Using PBEsol in VASP, we look for the biaxial strain in the (001) plane at which Fe4Co3Ni (Cmmm) reaches a volume per atom of 10.88 Å³, allowing a deviation of 0.01 Å³. The calculations can only be run at the following settings: -1.5, -1, -0.5 and 0 %.

A first calculation at 0 % yields 10.95 Å³.

Our current result is too high. We know from physics that stretching a crystal usually gives it more volume. This points to −0.5 % as the next setting, and the calculation gives 10.88 Å³. This result is close enough to the target of 10.88 Å³, and the search stops after two runs.